The question here is which strain along [010] under uniaxial stress gives Ba4Ti3O10 (Cmce) a uniaxial stress of -3.942 GPa, within 0.600 GPa. It is answered by a series of PBEsol calculations in VASP. Calculations are available only at the settings -2.4, -1.2, +1.2 and +2.4 %.

A first calculation at -1.2 % gives a value of -2.746 GPa. At this stage the value was too high. It is known that more stretching needs more tensile stress. The search therefore turned to -2.4 %, and the result was -5.920 GPa. Although the target of -3.942 GPa lies between the results for -2.4 % and -1.2 %, which are adjacent settings, neither result is within the tolerance. Of the two, -1.2 % comes closest, giving -2.746 GPa. Interpolating linearly between them, the target would be reached at about -1.7 %.